Strain along [0001] under uniaxial stress and the volume per atom of Ba4HfO6 (R-3c)

At which strain along [0001] under uniaxial stress does the volume per atom of Ba4HfO6 (R-3c) reach 19.03 Å³, within 0.01 Å³? SevenNet-l3i5 calculations in SevenNet answer this. The entries for this crystal cover 0, +0.5, +1 and +1.5 % and no other settings.

The search begins at 0 % with a result of 18.92 Å³. The value so far is too low. Since stretching a crystal usually gives it more volume, the next run uses +0.5 %, which gives 18.97 Å³. A linear estimate through the last two points gives about +1.10 %, so the next run is at +1 %. It yields 19.02 Å³. The result lies within the tolerance, and the search stops here.